# Screening films that contain gallium for a desired ionisation energy

Which of 16 films that contain gallium has an ionisation energy of 4.61 eV, within 0.05 eV? The ionisation energy is calculated with PBE+D3 in CP2K, one candidate at a time. The structures used were those relaxed previously with PBE, a separate method. The band gap of every candidate is known from previous calculations and is tabulated as follows.

\begin{tabular}{lrrr}
\hline
candidate & crystal structure & film & band gap (eV) \\
\hline
Ga2O3(0001) & R-3c & 6.8 Å & 2.8 \\
Al3Ga2As2P3(11-20) & R3m & 7.9 Å & 1.3 \\
Al2Ga2InAs5(010) & Cm & 6.2 Å & 0.4 \\
GaInBi2(11-20) & P3m1 & 9.4 Å & 0.5 \\
GaIn4As3P2(100) & Imm2 & 6.4 Å & 0.5 \\
Al2Ga3As3P2(11-20) & R3m & 8.0 Å & 1.2 \\
Al2Ga2InSb5(100) & Imm2 & 8.9 Å & 0.8 \\
Ga2In2AsP3(11-20) & R3m & 10.2 Å & 1.0 \\
Al5Ga5In5As9P6(010) & – & 10 Å, P at the surface & 0.8 \\
GaAlAs2(11-20) & R3m & 8.1 Å & 1.1 \\
GaP(11-20) & wurtzite & 5.8 Å & 1.2 \\
Al5Ga5In5Sb6As9(010) & – & 10 Å, Sb at the surface & 0.3 \\
GaInAs2(11-20) & R3m & 6.3 Å & 0.4 \\
GaInSbP(11-20) & R3m & 6.4 Å & 0.2 \\
AlGaInAs3(010) & – & 10 Å, As at the surface & 0.8 \\
Ga4SbAsP2(11-20) & R3m & 6.1 Å & 0.3 \\
\hline
\end{tabular}

Previous calculations on films that contain gallium show a tendency for the ionisation energy to be higher when the band gap is larger, and this informs the selection. First, GaAlAs2(11-20) is calculated, giving 5.20 eV. Since the result is too high, GaInBi2(11-20) is chosen next for its smaller band gap of 0.5 eV. The result is 4.35 eV. The value lies below the target. The next candidate has a larger band gap: Al2Ga2InSb5(100), at 0.8 eV, which gives 4.63 eV. With the target at 4.61 eV, this result is close enough, and the search concludes with this crystal.